Which of 12 crystals of three elements has an elastic constant C12 of 34.9 GPa, within 3.0 GPa? You calculate the elastic constant C12 for one candidate at a time with PW91 in SIESTA.

We start from known values. The next table gives the mean nearest-neighbour distance of each candidate from earlier work.

| candidate | mean nearest-neighbour distance (Å) |
|---|---|
| RbAgCl2 (P-3m1) | 2.961 |
| Na3CuI4 (P-43m) | 2.809 |
| KMgSb (P4/nmm) | 3.184 |
| KBaI3 (P4/mbm) | 3.497 |
| Na3CuBr4 (P-43m) | 2.620 |
| SnPbO3 (cubic perovskite) | 2.249 |
| HgCdTe2 (P3m1) | 2.846 |
| GaBP2 (R3m) | 2.117 |
| Si2PbC3 (P3m1) | 1.949 |
| HfPbO3 (cubic perovskite) | 2.250 |
| Na3LiI4 (P-43m) | 2.946 |
| Al3As2N (I-4m2) | 2.246 |

Among crystals of three elements, those with a larger mean nearest-neighbour distance mostly have a lower elastic constant C12 in earlier results, and this guides our choice. The search begins with Al3As2N. The calculation yields an elastic constant C12 of 44.5 GPa. To bring the value down, you take HfPbO3, with a larger mean nearest-neighbour distance (2.250 Å), and obtain 88.9 GPa. Contrary to the rule, HfPbO3 moves away from the target. So the mean nearest-neighbour distance is only part of the picture, and the search goes on. Since the value exceeds the target, KMgSb comes next, with a larger mean nearest-neighbour distance of 3.184 Å. It gives 8.1 GPa. Joining the last two results by a straight line, you expect the target at a mean nearest-neighbour distance of about 2.874 Å. You pick HgCdTe2, at 2.846 Å, and get 32.9 GPa. The value is close enough to 34.9 GPa, so this crystal is the answer.